The task is to pick, from 12 crystals of space group Cmmm, a crystal whose longitudinal speed of sound is 6.43 km/s, give or take 0.10 km/s. Each candidate is calculated in turn with PBEsol, using VASP. To guide the search, we can use the mean atomic mass, which is known for all candidates. Here it is:

```
candidate  mean atomic mass (u)
VMo3                       84.7
AlW                       105.4
HgPt3O6                    88.2
GePbO4                     57.3
TaW3                      183.1
Y3TiN4                     46.3
HfSi2SnO8                  40.1
WSi                       106.0
Y2ScAlN4                   38.2
Hf4CN                     123.3
VMo                        73.4
HfTa                      179.7
```

When we choose among the candidates, a pattern from earlier results helps. In crystals of space group Cmmm, those with a higher mean atomic mass mostly have a lower longitudinal speed of sound. We start with HgPt3O6, whose longitudinal speed of sound comes out as 5.02 km/s. Too low. So the next pick has a lower mean atomic mass. HfSi2SnO8, with 40.1 u, gives 8.00 km/s. Joining the last two results with a straight line points to a mean atomic mass near 65.4 u. We choose VMo, whose mean atomic mass of 73.4 u is closest, and get 6.39 km/s. This matches the target of 6.43 km/s, so this crystal is the one we were looking for. The search took three runs.